We seek the pressure at which Hf2TiNb2C5 (I4mm) attains a lattice parameter a of 3.176 Å to within 0.002 Å, determining it through PET-OMat-S calculations in UPET 0.3.1. It should be kept in mind that the available settings are limited to 0, 2, 4, 6 and 8 GPa.

At 2 GPa, the initial calculation yields 3.201 Å. The result so far was too high, and since pressure usually shortens the lattice parameters, the next run used 4 GPa, which gave 3.193 Å.

On a linear estimate the target lies at about 8.2 GPa, and at 8 GPa, the nearest setting available, one obtains 3.177 Å. Since this meets the target of 3.176 Å within the tolerance, the search ended here, having required three runs in all.